Using PBE in VASP 6.6.1, the mean nearest-neighbour distance is calculated for candidates from a set of 13 crystals of four elements, one after another, until one reaches 1.7205 Å within 0.0200 Å.

The mean atomic mass of each candidate is already known and is listed in the table below.

```
candidate,structure,mean atomic mass (u)
Zr2HfSnS8,C2/m,61.34
KScNb2O6,P4/mmm,36.59
MnFe3CoPd3,P-4m2,75.08
Ca4ScNbSe8,C2/m,66.42
ZrNbPb2O6,I4mm,69.45
AlGaBi2O6,R-3,61.07
MnGaCuPt,F-43m,95.82
Ga5Sb2PN2,Cm,65.11
BaZnNF,P4/nmm,58.93
SiGeN2O,Cm,28.95
HfTiCN,P4/mmm,63.09
NbRuCN,P3m1,55.00
ZnCdSeO,I2_12_12_1,68.19
```

Among crystals of four elements, a higher mean atomic mass has mostly gone with a larger mean nearest-neighbour distance in earlier results, and the search makes use of this.

1. For the first candidate, Zr2HfSnS8, the calculated mean nearest-neighbour distance is 2.5711 Å.
2. Because the last result is too high, the search moves to a crystal with a lower mean atomic mass, namely KScNb2O6 (36.59 u). The result is 2.1466 Å.
3. This is too high, so the next candidate should have a lower mean atomic mass: SiGeN2O, with 28.95 u. It gives 1.7209 Å.

Since this result is within the tolerance of the target value, the search among the candidates is complete.